At which share of Cd replaced by Zn does the volume per atom of CdO (P6_3/mmc) come to 11.95 Å³, within 0.20 Å³? We find out with PET-OMat-S in UPET 0.3.1. The runs exist for 0, 16.7, 50, 83.3 and 100 %, and for no other settings.

We start at 0 %. The result is 16.08 Å³. The first run used a setting at one end of the range and gave a value that is too high. Only settings on one side remain. The next run therefore uses 50 %, which gives 14.20 Å³. The change helps, but too little. The next run goes further, to 83.3 %, and yields 12.59 Å³. The last two runs give a linear estimate of about 97 %. We choose 100 %, the closest setting, and find 11.90 Å³. That is close enough to 11.95 Å³, and we stop here after four runs.